Choosing the share of Ga replaced by Al at which GaSb (zinc blende) attains a required band gap

We want the share of Ga replaced by Al at which GaSb (zinc blende) has a band gap of 0.47 eV, within 0.01 eV. To find it, runs are made with PBEsol in GPAW 26.7.0. Calculations can be run only at the following settings: 25, 50, 75 and 100 %.

At 25 %, the starting point, the result is 0.34 eV. With the first run already at an end of the range and its value too low, there was just one direction left to go. Moving that way to 75 % gave 0.46 eV. The value lies inside the tolerance, so the search finishes with two runs.